Looking for the pressure that gives Be (hcp) the wanted density

This search looks for the pressure that brings the density of Be (hcp) to 1.967 g/cm³ (tolerance 0.007 g/cm³). Calculations use r2SCAN in the unnamed code. The available settings are limited to 0, 2.5, 5 and 10 GPa, and the answer must be sought among these.

We started at 0 GPa and got 1.894 g/cm³. With the value too low and knowing that pressure raises the density, we step over to 2.5 GPa. That run gives 1.931 g/cm³. Drawing a straight line through the last two points puts the target near 4.9 GPa. So next is 5 GPa: 1.967 g/cm³. Close enough to 1.967 g/cm³, so we're done.